Search for a target effective electron mass in a set of crystals that contain molybdenum

The aim is to find, among 12 crystals that contain molybdenum, a crystal whose effective electron mass is 1.049 mₑ to within 0.050 mₑ. Candidates are calculated one after another using PBE in VASP.

For each candidate, the band gap has already been calculated. These values are as follows.

```
candidate   structure  band gap (eV)
Rb4MoSe4        P-43m          0.319
NaLaMgMoO6      F-43m          1.925
MoTeBr          F-43m          0.406
WMoTeO9          Amm2          1.068
LaTlCdMoO6      F-43m          1.892
MoPbH2O6          R-3          0.874
WMoO6            P4/n          0.534
KLaMgMoO6       F-43m          1.952
ZrMo2O8          C2/c          2.860
MoTe3O12          R-3          1.627
WMoPb4O10          Cm          3.043
ZrHf2MoO8        Amm2          0.766
```

Previous calculations on crystals that contain molybdenum show that a larger effective electron mass is mostly found together with a larger band gap. The next candidate is chosen with this in mind. Calculation begins with ZrMo2O8, which gives 1.642 mₑ. Since the value exceeds the target, the next candidate has a smaller band gap. This is NaLaMgMoO6 (1.925 eV), which yields 0.999 mₑ. Since the value is sufficiently close to the target of 1.049 mₑ, this is the crystal that was being looked for. The search required two runs.